BaSr3F8 (R-3m): biaxial strain in the (0001) plane required for a specified density

This search looks for the biaxial strain in the (0001) plane that brings the density of BaSr3F8 (R-3m) to 4.548 g/cm³, to within 0.005 g/cm³, using PBEsol calculations in VASP. The workflow accepts -1, -0.5, 0, +0.5 and +1 % as settings and no others.

Starting at 0 %, the run returns 4.522 g/cm³. -0.5 % is chosen next because the value is too low and stretching a crystal usually lowers its density. The calculation returns 4.547 g/cm³. The result matches the target 4.548 g/cm³ within the tolerance, so no further runs are needed.